The aim is to find, among 16 sheets that contain selenium, one with an electron affinity of 5.680 eV within 0.080 eV. Candidates are calculated one at a time with r2SCAN in GPAW 26.7.0. Before these calculations, the structures were relaxed with PBE+D3(BJ), which is not the method used here.

For each candidate, previous calculations provide the band gap, as shown below.

| candidate | form | band gap (eV) |
|---|---|---|
| GaSe | turned 180°, Se over Ga | 2.03 |
| PtSnSe2S2 | single layer | 1.44 |
| WSe2 | single layer | 1.79 |
| PtSe2 | parallel, Se over Pt | 0.79 |
| Ga2SeS | 2 layers | 2.18 |
| ZrSe2 | 4 layers | 0.52 |
| InSe | 3 layers | 1.17 |
| GeSnSe4 | 2 layers | 0.36 |
| Bi2Te2Se | turned 180°, Te over Te | 0.98 |
| MoSeS | 2 layers | 0.95 |
| Al2SeS | 3 layers | 1.81 |
| Hf3Te2SeS3 | single layer | 0.39 |
| SnSe2 | parallel, Se over Se | 0.96 |
| HfSe2 | parallel, Se over Se | 0.74 |
| HfSn3Se8 | single layer | 0.33 |
| MoSe2 | parallel, Se over Se | 1.52 |

The choice is guided by earlier results for sheets that contain selenium: in these, a larger band gap mostly accompanies a smaller electron affinity.

For the first candidate, WSe2, the electron affinity is found to be 3.484 eV. Since the result is too low, HfSn3Se8 is chosen next for its smaller band gap of 0.33 eV. The result is 5.788 eV. A straight line through the last two results puts the target at a band gap of about 0.40 eV. Of the candidates left, Hf3Te2SeS3 comes nearest (0.39 eV), and it gives 4.754 eV. As the value is below the target, GeSnSe4 is tried next, having a smaller band gap (0.36 eV). It yields 5.658 eV. With the target at 5.680 eV, this result is close enough, and the search concludes with this crystal.